### Finding a crystal with a chosen maximum zone-centre phonon frequency without LO shift among crystals that contain sodium

Among 14 crystals that contain sodium, we seek one whose maximum zone-centre phonon frequency without LO shift equals 490.10 cm⁻¹ within 50.00 cm⁻¹, evaluating the candidates one after another with SevenNet-l3i5 in SevenNet.

The candidates and their known mean atomic mass are listed below.

| candidate | structure | mean atomic mass (u) |
|---|---|---|
| KNa2AsO4 | I-42m | 28.0 |
| Na3Ga2In3N6 | P-6 | 45.5 |
| Na3NbS4 | P-43m | 36.3 |
| NaBi | P4/mmm | 116.0 |
| NaYMn2O6 | P-6m2 | 31.8 |
| NaO | Immm | 19.5 |
| Na4VAlO6 | F222 | 22.2 |
| NaBO2 | P2_1/c | 16.4 |
| NaAs | P4/mmm | 49.0 |
| Na2BeO2 | I4/mmm | 17.4 |
| Na4H3F | P4/mmm | 14.2 |
| Na2TaNbO6 | C2 | 41.6 |
| NaYSn2O6 | P4/mmm | 44.5 |
| NaEuTl2 | P4/mmm | 145.9 |

Previous results for crystals that contain sodium suggest that their maximum zone-centre phonon frequency without LO shift mostly falls as the mean atomic mass rises, being lower where the mean atomic mass is higher. This relation guided which candidates were tried. The first calculation, for NaYMn2O6, yields 686.40 cm⁻¹. The value exceeds the target, so the next candidate has a higher mean atomic mass. This is Na3Ga2In3N6, with 45.5 u, and it gives 562.53 cm⁻¹. Following a linear estimate of about 53.5 u for the mean atomic mass, we choose NaAs, the closest remaining candidate at 49.0 u, and obtain 197.44 cm⁻¹. After three runs, no untried candidate remains with a mean atomic mass between 45.5 u and 49.0 u, which is the interval where the results and the guiding rule place the wanted crystal. Of the crystals computed, Na3Ga2In3N6 came closest, with 562.53 cm⁻¹.